Which value of the biaxial strain in the (111) plane gives K2SiF6 (Fm-3m) the wanted band gap

The aim was a band gap of 7.884 eV for K2SiF6 (Fm-3m), within 0.007 eV, by varying the biaxial strain in the (111) plane. Calculations used LDA in CP2K. Only -1, -0.5, 0, +0.5 and +1 % are available as settings for the runs.

We started at 0 %. This gives 7.845 eV. Too low. The next run, at -1 %, shows which way to go: it gives 7.910 eV.

A straight line through the last two runs points to about -0.60 %. The run at -0.5 %, the nearest setting, gives 7.880 eV. This is within the tolerance, and the search ends.